# Finding the pressure that gives CaHf2PbO6 (P4/mmm) a chosen lattice parameter c

For CaHf2PbO6 (P4/mmm), we want the pressure that gives a lattice parameter c of 4.061 Å within 0.002 Å. Calculations with PBE in CP2K settle this. Keep in mind that runs can be done only at 0, 1.5, 3 and 6 GPa.

We start at 3 GPa and obtain 4.082 Å. The current result is too high. We know that pressure usually shortens the lattice parameters, so we move to 6 GPa, and the value there is 4.061 Å. The result lies within the tolerance, and the search is done after two runs.